Volume per atom of NaMo6Se8 (R-3) as a function of biaxial strain in the (0001) plane, and where it meets the target

We want to know at which biaxial strain in the (0001) plane the volume per atom of NaMo6Se8 (R-3) comes to 19.578 Å³, give or take 0.070 Å³. The calculations were done with PBEsol in VASP 6.6.1. I should say that runs are possible at -2.4, -1.2, 0, +1.2 and +2.4 % and at nothing in between.

The first run, at 0 %, gave 20.245 Å³. Up to now the value is too high. It is known that stretching a crystal usually gives it more volume. Following that, the search moves on to -1.2 %, where the result is 19.892 Å³. The linear estimate from the two latest runs is about -2.3 %. At -2.4 %, the nearest setting available, the result was 19.560 Å³. This result is close enough to 19.578 Å³, so no further runs are needed. The search took three runs in total.

I have collected all of these runs in the table below, kept in the order in which they were made.

```
strain (%)  volume per atom (Å³)
0                         20.245
-1.2                      19.892
-2.4                      19.560
```